**Lattice parameter c of Ti2CN (R-3m) as a function of share of Ti replaced by Zr**

At which share of Ti replaced by Zr does the lattice parameter c of Ti2CN (R-3m) reach 14.855 Å, within 0.020 Å? Calculations with MACE-MPA-0 in MACE 0.3.16 answer this. Values are available at 0, 7.14, 12.5 and 25 %. Other settings have no entries.

Run 1 is at 25 %. The result is 15.206 Å. The first run used a setting at one end of the range. Its result was too high. Only settings on one side are left. The next run uses 7.14 % and gives 14.982 Å. This is closer, but not close enough. We go further, to 0 %. The result is 14.858 Å. The result is within the tolerance, so no further run is needed.